The search covers 10 crystals that contain aluminium. The goal is a minimum direct gap of 1.77 eV, within 0.10 eV. Each candidate is calculated in turn with LDA in GPAW. The structures were not relaxed with the method used here. They were relaxed with PBEsol first. The candidates and their known mean atomic mass are as follows:

| candidate | mean atomic mass (u) |
|---|---|
| ScAl3O6 (Pm) | 22 |
| Li2AlGaO4 (Pc) | 22 |
| Y2ScAlGaN5 (Cm) | 39 |
| Sc2AlGaO6 (P-6m2) | 28 |
| Al2S3 (R3) | 30 |
| AlB2N3 (Cmc2_1) | 15 |
| Al2InSb2As (Imm2) | 81 |
| Al2In2SeS3 (Pm) | 57 |
| Al2O3 (Pbcn) | 20 |
| Al2AsP (Pmn2_1) | 40 |

In crystals that contain aluminium, mean atomic mass and minimum direct gap mostly move in opposite directions, according to earlier results. So a higher mean atomic mass points to a smaller minimum direct gap. This guides the choice. The first candidate is ScAl3O6. Its minimum direct gap comes out at 3.23 eV. That is too high. The next candidate has a higher mean atomic mass. It is Al2AsP, at 40 u, and it gives 1.60 eV. A straight line through the last two results puts the target at a mean atomic mass of about 38 u. Of the candidates left, Y2ScAlGaN5 is closest, at 39 u. It gives 1.38 eV. Y2ScAlGaN5 moved the result the wrong way despite its mean atomic mass. The mean atomic mass does not decide everything. The search continues. To bring the value up, the search moves to a lower mean atomic mass. With 30 u, Al2S3 is chosen, and it gives 1.79 eV. This crystal matches the target. The search ends after four runs.